The strain normal to the plane of GaInP2 (P3m1) as a function of biaxial strain in the (0001) plane

We search for the biaxial strain in the (0001) plane that brings the strain normal to the plane of GaInP2 (P3m1) to -0.872 % within 0.090 %, using GFN1-xTB in tblite 0.8.0. Runs are available at -1.6, -0.8, +0.8 and +1.6 % and at no other setting.

At +0.8 %, the first calculation yields -0.432 %.
The value so far is too high. Since a crystal that is stretched in a plane usually gets thinner across it, the search moves to +1.6 %, which gives -0.851 %.
This falls inside the tolerance, and no further run is needed.